**Searching crystals of space group Amm2 for a target density of states near the Fermi level**

Target: a density of states near the Fermi level of 0.95 states/eV per atom, within 0.03 states/eV per atom. Candidates: 10 crystals of space group Amm2. Method: optB88-vdW in SIESTA, one crystal per run. Structural relaxation was done separately, with PBEsol, ahead of the calculations reported here. Each candidate's mean atomic mass is known beforehand and appears in the table below.

```
candidate	mean atomic mass (u)
LuNiC2	64.42
Ni3Cu3Sn2	75.52
MnFeNi3Pd3	75.77
MnFePd3Pt3	126.91
Co3Ni2Rh	66.18
Zr2HfTiN2	72.80
LaNiC2	55.41
NbWSi3Ge	72.27
YNiC2	42.91
MnFeCo3Pd3	75.86
```

Earlier results for crystals of space group Amm2 show that those with a higher mean atomic mass mostly have a higher density of states near the Fermi level. We use this to guide the choice of the next candidate. The calculation for LaNiC2, our first candidate, returns 0.51 states/eV per atom. That is below the target, so the next candidate should have a higher mean atomic mass: MnFeCo3Pd3, whose mean atomic mass is 75.86 u. It gives 0.96 states/eV per atom. That meets the requirement, and this crystal is the one the search was after. The search took two runs.